Calculations with PBEsol in VASP, one candidate at a time, are used to find which of 15 crystals of space group Pm-3m has a lattice thermal conductivity at 300 K of 2.6 W/(m K), allowing 0.5 W/(m K). The table below gathers the Debye temperature of each candidate, taken from earlier calculations.

| candidate | elastic Debye temperature (K) |
|---|---|
| Ca3BiN | 367.5 |
| Na8SeS3 | 333.7 |
| Li8Se3S | 418.9 |
| Na8Se3S | 286.3 |
| CaMg3S4 | 533.5 |
| K3IO | 235.0 |
| Ca3PCl3 | 388.3 |
| Sr3BiN | 282.7 |
| Ca3AsCl3 | 350.1 |
| Mg3ZnO4 | 781.1 |
| K3TeF | 239.7 |
| MgZn3O4 | 573.7 |
| SrCa3O4 | 585.7 |
| CaMg3O4 | 828.8 |
| Li8SeS3 | 517.6 |

Earlier results for crystals of space group Pm-3m offer a useful guide: among them, a higher Debye temperature mostly goes with a higher lattice thermal conductivity at 300 K. That pattern shapes the choice of which candidate to try.

For Mg3ZnO4, the first crystal tried, the result is 22.4 W/(m K). Being too high, the result points towards a lower Debye temperature, so K3IO is tried next. Its Debye temperature is 235.0 K, and it yields 0.7 W/(m K). Joining the last two results with a straight line points to a Debye temperature of about 282.8 K. Among those still untried, Sr3BiN (282.7 K) is nearest, and its result is 2.7 W/(m K). The result sits close enough to the target to settle the matter, and the search ends with this crystal after three runs.